ZrHfGe2O8 (I-4m2): adjusting the biaxial strain in the (001) plane to set the mean nearest-neighbour distance

The task is to find the biaxial strain in the (001) plane that gives ZrHfGe2O8 (I-4m2) a mean nearest-neighbour distance of 1.789 Å within 0.002 Å. Each run is a PBEsol calculation in ABINIT. Runs are restricted to the following settings: -4.5, -3, -1.5 and 0 %.

I started at 0 %, which gives 1.810 Å. So far the value is too high. The next setting follows from the fact that stretching a crystal usually moves its atoms apart, which points to -1.5 %. Its result is 1.799 Å. A straight line through the last two runs reaches the target at about -2.9 %. The nearest available setting is -3 %, which gives 1.789 Å. That meets the target within the tolerance, and the search ends there.